We look among 12 crystals that contain molybdenum for one with a formation energy of -1.93 eV/atom, within 0.09 eV/atom. The candidates are calculated one after the other with PBE, using ABINIT. The table below gives the mean atomic mass of each candidate, which is known in advance.

<table>
<tr><th>candidate</th><th>structure</th><th>mean atomic mass (u)</th></tr>
<tr><td>ReWMoO9</td><td>P2/m</td><td>50.8</td></tr>
<tr><td>Hf2Mo2CN3</td><td>P3m1</td><td>75.4</td></tr>
<tr><td>ZrMo2N3</td><td>P6_3/mmc</td><td>54.2</td></tr>
<tr><td>HfTiMo2CN3</td><td>P3m1</td><td>59.0</td></tr>
<tr><td>Al4RuMo</td><td>Cmmm</td><td>50.8</td></tr>
<tr><td>ReMo</td><td>R-3m</td><td>141.1</td></tr>
<tr><td>Li2TiMoO6</td><td>R3</td><td>25.4</td></tr>
<tr><td>ZrMoN2</td><td>P4/mmm</td><td>53.8</td></tr>
<tr><td>NaLiZrMoO6</td><td>R3</td><td>31.3</td></tr>
<tr><td>ZrMo2N3</td><td>P-3m1</td><td>54.2</td></tr>
<tr><td>NbW2MoO8</td><td>Cmmm</td><td>57.0</td></tr>
<tr><td>TaVMo</td><td>P3m1</td><td>109.3</td></tr>
</table>

For crystals that contain molybdenum, previous results indicate that the formation energy is mostly higher where the mean atomic mass is higher. The search makes use of this when choosing the next crystal. The first candidate is Li2TiMoO6, whose formation energy comes out as -2.37 eV/atom. The result is below the target. We therefore move to a higher mean atomic mass and take ReWMoO9 (50.8 u), which gives -1.87 eV/atom. Since this agrees with -1.93 eV/atom, the crystal sought has been found, after two runs.